Finding the right formation energy among crystals that contain tungsten

Which of 12 crystals that contain tungsten has a formation energy of −0.7667 eV/atom, to within 0.0300 eV/atom? To find out, the formation energy is calculated for one candidate at a time with SevenNet-l3i5 in SevenNet. Here are the candidates alongside their volume per atom, as found in earlier calculations.

| candidate | volume per atom (Å³) |
|---|---|
| Zr3WMo2N6 (P3m1) | 11.33 |
| Al12W (Im-3) | 16.82 |
| TiNbCo8W2 (P3m1) | 12.25 |
| WSiGe (P4/mmm) | 14.58 |
| Pd3Rh5W (Imm2) | 14.82 |
| TiWN2 (P3m1) | 12.05 |
| AlW6Si (Pm-3) | 15.69 |
| WMo3 (P2/m) | 16.01 |
| Ti4AlW2Sn (R-3m) | 16.66 |
| TiAl6W (P4/mmm) | 15.34 |
| Ti2TaWSi4 (Pmm2) | 15.23 |
| TaV2W3 (Cmmm) | 15.67 |

Previous results for crystals that contain tungsten suggest a useful rule: where the volume per atom is larger, the formation energy is mostly higher too. The search makes use of this.

For WSiGe, the first crystal calculated, the formation energy is −0.1228 eV/atom. The last result is too high. Going to a smaller volume per atom means Zr3WMo2N6, with 11.33 Å³, and its result is −0.8062 eV/atom. A linear estimate from the two latest results places the target at about 11.52 Å³ in volume per atom. TiWN2, at 12.05 Å³, is the closest remaining candidate, giving −0.7847 eV/atom. With that result, the search has found its crystal, after three runs.